Finding the biaxial strain in the (100) plane at which ZrSiO4 (I4_1/a) has the wanted in-plane stress

We want to find the biaxial strain in the (100) plane at which the in-plane stress of ZrSiO4 (I4_1/a) comes to 7.094 GPa, to within 0.800 GPa, using PBEsol calculations in VASP. The available settings are -2, -1, +1 and +2 %, and any answer must come from this list.

The first run, at +1 %, gives 3.755 GPa. Our current value was too low. Physics helps here: more stretching needs more tensile stress. That fixes the side of the next setting, +2 %, and the run there gave 7.142 GPa. That meets the target of 7.094 GPa within the tolerance, which ends the search after two runs. Between the runs, an interpolation suggests that 7.094 GPa would be hit at about +1.99 %.